### Crystals of two elements with a given minimum direct gap

Target: a minimum direct gap of 4.63 eV (within 0.20 eV) among 8 crystals of two elements. Candidates are calculated one at a time with r2SCAN+SOC using VASP. Before these calculations, all structures had been relaxed with PBEsol.

Each candidate with its known mean atomic mass:

```
candidate,mean atomic mass (u)
TlCl (rock salt),119.9
SiO2 (I4_1/amd),20.0
TiGe (zinc blende),60.2
CaSe (rock salt),59.5
TlI (rock salt),165.6
GaAs (wurtzite),72.3
AlAs (wurtzite),51.0
GaAs (zinc blende),72.3
```

In earlier results for crystals of two elements, those whose mean atomic mass is higher mostly have a smaller minimum direct gap. The selection follows this rule, restricted to crystals of two elements.

TiGe comes first and gives 0.37 eV.

The result falls short of the target. Next is SiO2, whose mean atomic mass is lower at 20.0 u, and it gives 7.72 eV.

Linear estimate: a mean atomic mass of about 36.9 u. The nearest remaining candidate, AlAs (51.0 u), gives 2.17 eV.

No untried candidate has a mean atomic mass between 20.0 u and 51.0 u, the interval indicated by the search rule and the results obtained. The search stopped after three runs. Closest value: 2.17 eV, for AlAs.